The aim was to find the biaxial strain in the (001) plane for which Sc4InN5 (I4/m) has a minimum direct gap of 1.803 eV, to a tolerance of 0.008 eV. Calculations were carried out with r2SCAN in VASP 6.6.1. Runs are available at -1.5, -0.75, 0, +0.75 and +1.5 % and at no other settings.

The search started at 0 %, where the value obtained was 1.840 eV. The result lies above the target. To establish the trend, a second point was calculated at −0.75 %, giving 1.798 eV.

With this value inside the tolerance, the search was concluded. Interpolating the results, a value of exactly 1.803 eV would be expected at approximately −0.661 %.